The lattice parameter c of MgSn5O6 (P4mm) as a function of pressure

To pin down the pressure at which MgSn5O6 (P4mm) had a lattice parameter c of 13.9420 Å, within 0.0800 Å, a series of PBE+D3(BJ) runs was made in VASP 6.6.1. Only a fixed set of settings was available for the simulations: 0, 2, 4, 6 and 8 GPa.

A first calculation at 4 GPa yielded 12.8821 Å. The value so far was too low. Since pressure usually shortens the lattice parameters, the next run used 2 GPa, which gave 13.2926 Å. A straight line through the last two runs reached the target at about -1.2 GPa. The nearest available setting was 0 GPa, which gave 13.9358 Å. With that, the target of 13.9420 Å was met, and the search stopped.

Each run mentioned above is listed here in the order in which it was done.

```
pressure (GPa)    c (Å)
4               12.8821
2               13.2926
0               13.9358
```